This search goes through 10 crystals that contain oxygen to find a bulk modulus of 170.76 GPa within 8.00 GPa. The calculations use TPSS in VASP, one candidate at a time. The mean nearest-neighbour distance of each candidate is known from earlier calculations. The values are listed below.

```
candidate                  mean nearest-neighbour distance (Å)
PbZrO3 (cubic perovskite)                               2.2540
Ca3SnO (Pm-3m)                                          2.6177
MgO (P6_3/mmc)                                          2.0237
TiSiO4 (Cmmm)                                           1.8304
SnPbO3 (cubic perovskite)                               2.2122
SiGeO4 (Cmmm)                                           1.8161
MgO (rock salt)                                         2.1148
PbTiO3 (cubic perovskite)                               2.1331
WO3 (ReO3 type)                                         1.9153
Ca6GeSnO2 (Fm-3m)                                       2.5898
```

For crystals that contain oxygen, earlier results link the mean nearest-neighbour distance to the bulk modulus. Those with a larger mean nearest-neighbour distance mostly have a lower bulk modulus. The search makes use of this trend.

The first calculation, for TiSiO4, gives 256.07 GPa. Too high a result calls for a larger mean nearest-neighbour distance. The candidate PbTiO3, at 2.1331 Å, gives 188.89 GPa. Drawing a straight line through the last two results gives a mean nearest-neighbour distance near 2.2148 Å. SnPbO3, with a mean nearest-neighbour distance of 2.2122 Å, is the nearest candidate left and yields 164.82 GPa. This value is within the tolerance. The search ends with this crystal, after three runs.